## Tuning the lattice parameter b of MgSnH3 (Cmcm) through the pressure

The lattice parameter b of MgSnH3 (Cmcm) depends on the pressure. We look for the pressure that gives 12.0792 Å, within 0.0500 Å. For this we run PBEsol calculations in GPAW. The calculations can be done only at 0, 2, 4, 6 and 8 GPa.

We begin with 8 GPa. This gives 11.8870 Å.

So far the result is too low. Since pressure usually shortens the lattice parameters, we move to 6 GPa. The result is 12.0723 Å. The tolerance is met. The search took two runs in total.